This search covers 10 crystals that contain tellurium. The aim is a band gap of 2.251 eV, within 0.090 eV, calculated with LDA in FLEUR MaX-R8.1, one crystal after another. We take structures that were relaxed beforehand with PBEsol, not with the method of these calculations.

Each candidate comes with a known mean atomic mass, as follows:

```
candidate	structure	mean atomic mass (u)
Zn2CdTe3	I-4m2	104
CaZnTeSe	R3m	78
MgTe	zinc blende	76
GeSnTeSe	Pmm2	99
Cd3Te2Se	P-6m2	112
MgTe3	P-42_1m	102
Na2Te	antifluorite	58
YTe	WC type	108
Cs2TeCl6	Fm-3m	67
TlSbTe2	R-3m	145
```

Among crystals that contain tellurium, a higher mean atomic mass mostly goes with a smaller band gap, according to earlier results. The search uses this to pick candidates.

We begin the search at Zn2CdTe3, which yields 0.800 eV. Too low. We pick Cs2TeCl6 with a lower mean atomic mass of 67 u and obtain 2.511 eV. We fit a straight line to the last two results and find a mean atomic mass of about 73 u. Among the rest, MgTe (76 u) is nearest. It gives 2.241 eV. That settles it. This crystal is the one sought, found after three runs.